Finding the biaxial strain in the (001) plane that gives BaNi2As2 (C2/m) a chosen strain normal to the plane

The goal here is to find the biaxial strain in the (001) plane at which BaNi2As2 (C2/m) has a strain normal to the plane of −0.536 %, within 0.100 %. We answer this with PBEsol, using VASP 6.6.1. Calculations are available at -1.6, -0.8, +0.8 and +1.6 % and at no other settings.

The first run, at −1.6 %, gives 1.214 %. To correct a value that is too high, we use the fact that a crystal that is stretched in a plane usually gets thinner across it. This leads to −0.8 %, and the run gives 0.596 %. The last two runs define a straight line, which crosses the target at about +0.67 %. At +0.8 %, the nearest available setting, the result is −0.574 %. This is within the tolerance, so the search ends after three runs.